For Sb2S3 (R-3m), we look for the biaxial strain in the (0001) plane that gives a minimum direct gap of 0.21 eV within 0.01 eV, using PBE calculations in ABINIT. The crystal structures stem from an earlier relaxation with PBE+D3(BJ). We restrict the calculations to the settings -2.4, -1.2, 0 and +1.2 %, since the setup admits no others.

At -1.2 %, the first calculation yields 0.25 eV.

The result exceeds the target. We test 0 % to learn which way the value moves and get 0.21 eV.

The run at 0 % yields 0.21 eV, which lies within the tolerance. The search ends after two runs.